Which of these 9 crystals of two elements has a density of 7.7 g/cm³, within 0.2 g/cm³? We find out by calculating density for one candidate after another with r2SCAN in the unnamed code.

Here's the mean atomic mass of each candidate, which we already know:

| candidate | structure | mean atomic mass (u) |
|---|---|---|
| Ta2Nb | CdI2 type | 152 |
| InBi | Immm | 162 |
| TiB2 | I4_1/amd | 23 |
| NbGa3 | I4/mmm | 76 |
| Cu3O4 | I4_1/amd | 36 |
| Ge2C3 | R-3m | 36 |
| Nb2C | R-3m | 66 |
| Cu6Sn5 | C2/c | 89 |
| V3Ir | Pm-3n | 86 |

Here's a helpful pattern: among crystals of two elements, the mean atomic mass and the density tend to rise together. A higher mean atomic mass mostly means a higher density.

1. We begin with Ge2C3 and get a density of 5.6 g/cm³.
2. Since the result is below the target, we pick Nb2C with its higher mean atomic mass of 66 u. That gives 7.7 g/cm³.

This one meets the target of 7.7 g/cm³ within the tolerance, which makes it the crystal we were after.